The task is to find, among 12 crystals of space group P3m1, a crystal whose elastic constant C44 is 28 GPa to within 2 GPa. Each candidate is calculated separately using UPET 0.3.1 with PET-MAD-S 1.6. Before choosing, I collected the mean nearest-neighbour distance of each candidate from earlier calculations, as shown in the following table.

```
candidate,mean nearest-neighbour distance (Å)
MgZn2BeTe4,2.59
Al2GaBAs4,2.31
AlB3AsP3,2.03
HgSnPN,2.23
GaIn3Sb2As2,2.62
Ti2Ta,2.72
GaIn5SbP5,2.53
TaW2Mo2C5,2.20
HgZnTe2,2.70
AlGaSbAs,2.51
Mg2Zn3BeTe6,2.62
CdSnPbTe3,3.14
```

Earlier results for crystals of space group P3m1 show that those with a larger mean nearest-neighbour distance mostly have a lower elastic constant C44, and I used this to guide my choice.

1. The first candidate is AlB3AsP3, with an elastic constant C44 of 75 GPa.
2. Since the result is too high, I moved to Al2GaBAs4, whose mean nearest-neighbour distance is larger at 2.31 Å. The result is 41 GPa.
3. A straight line through the last two results puts the target at a mean nearest-neighbour distance of about 2.42 Å. Of the remaining candidates, AlGaSbAs comes nearest (2.51 Å), and it gives 28 GPa.

I therefore ended the search here, since this is the crystal I set out to find.